### Screening of crystals of space group R-3 that contain oxygen for a specified density

To determine which of 14 crystals of space group R-3 that contain oxygen has a density of 3.987 g/cm³ (tolerance 0.100 g/cm³), successive r2SCAN+rVV10 calculations were performed in the unnamed code, one candidate at a time. The following table gives the known mean atomic mass of each candidate.

```
candidate  mean atomic mass (u)
ZnSiO3                       28
ZnSnO3                       46
Li2NbBiO6                    41
Ba2LaTaO6                    69
La2MgMnO6                    45
MgTiO3                       24
NaBiO3                       56
La2O3                        65
Y2ZnNiO6                     40
CoSnO3                       45
TaNbAg2O6                    59
MnFeC2O6                     23
MgSiO3                       20
La2ScFeO6                    47
```

Among crystals of space group R-3 that contain oxygen, earlier results show that a higher mean atomic mass generally goes with a higher density. This trend guided the choice of candidates.

For the first candidate, La2ScFeO6, the calculation gave 6.251 g/cm³.

The result lies above the target. The next candidate, MgSiO3, has a lower mean atomic mass (20 u) and gave 3.828 g/cm³.

Joining the last two results by a straight line gives a mean atomic mass of approximately 22 u for the target. The candidate nearest to this, MnFeC2O6 (23 u), returned 3.916 g/cm³.

As the value lies within the tolerance, this is the crystal sought, found after three runs.